Matching a set elastic constant C44 among crystals that contain phosphorus

Using PBE in GPAW, candidates from 11 crystals that contain phosphorus are calculated in turn to find an elastic constant C44 of 28.6 GPa, within 2.0 GPa. From earlier calculations, volume per atom for each candidate is as follows.

```
candidate   structure  volume per atom (Å³)
Y4P2Se3         P-43m                  32.1
Al4SbAsP2       P-42m                  23.7
Li3LaAsP         P3m1                  18.7
BaCa2AsP         P4mm                  36.7
WP            WC type                  14.7
Na3PSe4       P-42_1c                  25.1
TaNbPC          P-6m2                  16.5
Y4P2S3          P-43m                  29.5
AlIn2As2P        P3m1                  26.4
Mg2CdPI2Cl     P4/mmm                  27.0
K2Na2PBr         P4mm                  31.7
```

Earlier results for crystals that contain phosphorus show that those with a larger volume per atom mostly have a lower elastic constant C44. This guides the choice.

A first calculation for Y4P2Se3 gives 3.1 GPa. Since the value is too low, Mg2CdPI2Cl is tried next for its smaller volume per atom of 27.0 Å³. It gives 19.0 GPa. A straight line through the last two results puts the target at a volume per atom of about 23.9 Å³. Of those left, Al4SbAsP2 comes nearest (23.7 Å³) and gives 49.9 GPa. Linear estimate from the last two results: a volume per atom of about 26.0 Å³. Next is AlIn2As2P (26.4 Å³), the closest left, with 28.1 GPa. This is the crystal sought, and the search ends.